Calculations with PBEsol in the unnamed code are used to find which of 10 crystals of two elements has a density of 9.88 g/cm³ to within 0.30 g/cm³, treating one candidate at a time.

For all candidates, the mean atomic mass is available beforehand, as listed below.

```
candidate     structure  mean atomic mass (u)
SrO           NiAs type                  51.8
Cr2C              P-3m1                  38.7
MoSe          CsCl type                  87.5
BN               P6_3mc                  12.4
MoTe2      2H-MoS2 type                 117.0
Mn5Ge3         P6_3/mcm                  61.6
MgH2               Pbcn                   8.8
Al2Ni3           P4/mmm                  46.0
Al2O3                P1                  20.4
Re2C           P6_3/mmc                 128.1
```

Earlier results show a trend for crystals of two elements: those with a higher mean atomic mass mostly have a higher density. Candidates are chosen with this in mind. The first crystal taken up is Cr2C, and its density is found to be 6.74 g/cm³. As the value is too low, a candidate with a higher mean atomic mass is selected, namely SrO, with 51.8 u. Its result is 5.12 g/cm³. With SrO, the search moved away from the target rather than toward it, in contradiction to the rule of thumb. Evidently more than the mean atomic mass is involved. The search is carried on from here. To bring the result up, a candidate with a higher mean atomic mass is needed. The next calculation is for MoSe, with a mean atomic mass of 87.5 u, and gives 9.68 g/cm³. This crystal is therefore the one sought, and the search ends here.